The target is a Debye temperature of 814 K (within 20 K) for Si3Ge3N8 (R-3m). Calculations with PBE in the unnamed code locate the required share of Si replaced by Sn. Within this study, simulations are restricted to 0, 33.3, 66.7 and 100 %.

The first run, at 100 %, gives 577 K.
Starting from the outermost setting produced a result that was too low. This leaves one side of the range, and 66.7 % is tried next, giving 657 K.
Next comes 0 %, the setting closest to the linear estimate of about 1 %. It gives 963 K.
A straight line through the last two runs reaches the target near 32 %. The nearest available setting, 33.3 %, gives 810 K.
This value is within the tolerance, and the search stops here after four runs.

The complete sequence of calculations is summarized in the following table, in order of execution.

| share replaced (%) | elastic Debye temperature (K) |
|---|---|
| 100 | 577 |
| 66.7 | 657 |
| 0 | 963 |
| 33.3 | 810 |